Our aim is a mean nearest-neighbour distance of 1.985 Å for TaNbW2O8 (Pm), within 0.001 Å, by choosing the strain along [001] under uniaxial stress. We find the right setting through r2SCAN calculations done with the unnamed plane-wave code. Keep in mind that runs are possible at 0, +1, +2 and +3 % and at no other settings.

The first run, at 0 %, gives 1.981 Å. The result is too low. Physics helps with the next choice here: stretching a crystal usually moves its atoms apart. Following this, we move to +1 %, which gives 1.983 Å. A linear estimate from the last two runs points to about +2.0 %. The nearest setting we can use is +2 %, and it gives 1.985 Å. This is within the tolerance, so the search ends here.